**A search over films that contain indium for a given surface energy**

We search 12 films that contain indium for one whose surface energy equals 0.453 J/m² within 0.030 J/m². Each candidate requires a calculation with PBE, carried out in the unnamed code.

The mean nearest-neighbour distance of each candidate is known from earlier calculations and is listed in the following table.

| candidate | crystal structure | film | mean nearest-neighbour distance (Å) |
|---|---|---|---|
| InCuO2(11-20) | R-3m | 6.7 Å | 1.9140 |
| InAuSn(110) | C2/m | 10.7 Å | 2.8006 |
| GaInAs2(11-20) | R3m | 8.4 Å | 2.5217 |
| InAgSe2(110) | I-42d | 10.9 Å | 2.6015 |
| GaIn4P5(11-20) | R3m | 4.2 Å | 2.4539 |
| MgAlInO4(11-20) | R3m | 8.3 Å | 1.9271 |
| InN(10-10) | wurtzite | 15.5 Å | 2.1429 |
| InSb(100) | I-4m2 | 17.9 Å | 3.0350 |
| InSn(010) | Cmme | 4.6 Å | 3.1636 |
| GaIn5Pt3(100) | I-4m2 | 6.8 Å | 2.7114 |
| Sc4InN5(110) | I4/mmm | 4.5 Å | 2.1512 |
| In2Te2S(010) | Cm | 4.3 Å | 2.5543 |

For films that contain indium, earlier results indicate that a larger mean nearest-neighbour distance mostly goes with a lower surface energy, and the choice of candidates is guided by this. The calculation for InCuO2(11-20), the first candidate, yields 0.793 J/m². The result exceeds the target. The next candidate therefore has a larger mean nearest-neighbour distance: GaIn4P5(11-20) (2.4539 Å), which gives 0.458 J/m². Since this is within the tolerance, this crystal is the one that was looked for.